For AlNi2Ag (F-43m), the pressure is varied until the volume per atom lies within 0.040 Å³ of 13.044 Å³. The volume per atom at each setting is calculated with PBE in SIESTA. Runs are available only at 0, 3, 6 and 12 GPa.

Run 1 at 0 GPa: 13.314 Å³. Because pressure lowers the volume per atom, a value that is too high calls for a move toward 6 GPa. That run gives 12.812 Å³.

The last two results, joined by a straight line, point to about 3.2 GPa. We run the nearest available setting, 3 GPa, and obtain 13.036 Å³. The result matches the target of 13.044 Å³ within the tolerance, so the search stops after three runs.